At what share of In replaced by Ga does the lattice parameter a of In2S3 (R-3c) reach 6.5467 Å, to within 0.0200 Å? We answer this with calculations using PBE in the unnamed plane-wave code. Only the settings 0, 25, 50, 75 and 100 % are open to calculation, and no values in between can be tried.

Our first calculation is made at 100 %. It gives 6.2099 Å. An extreme setting was used first, and it produced a value below what we want. The search can only go one way from there. The next run, with 50 %, gives 6.4465 Å. A straight line through the last two runs reaches the target at about 29 %. The nearest setting available is 25 %, which gives 6.5525 Å. This result lies within the tolerance, which completes the search.